## Finding the strain along [010] under uniaxial stress that gives PbO (Pbcm) a chosen density

The question here is which strain along [010] under uniaxial stress brings the density of PbO (Pbcm) to 9.38 g/cm³, with a tolerance of 0.01 g/cm³. The runs were done with rev-vdW-DF2 in Quantum ESPRESSO. The set of possible settings is limited to -1, 0, +1 and +2 %.

Our first run is at +2 %. It yields 9.26 g/cm³. Because stretching a crystal usually lowers its density, a value that is too low calls for +1 % next. This run gives 9.32 g/cm³. A linear estimate from the last two runs puts the target near 0.0 %. We run at 0 %, the closest setting available, and get 9.38 g/cm³. That is close enough to the target of 9.38 g/cm³, and the search stops.